For LuScSi2O7 (C2), we want a band gap of 4.569 eV (within 0.020 eV) and ask which biaxial strain in the (100) plane gives it. Calculations with PBEsol in VASP were used to find out. The runs were limited to 0, +1.2, +2.4 and +3.6 %, so no other settings were available to us.

The first run, at 0 %, gives 4.771 eV. The value from the first run, at the extreme setting, was too high. With only one direction left to go, we moved on to +2.4 %. This run gave 4.577 eV. This meets the target of 4.569 eV within the tolerance, which ends the search.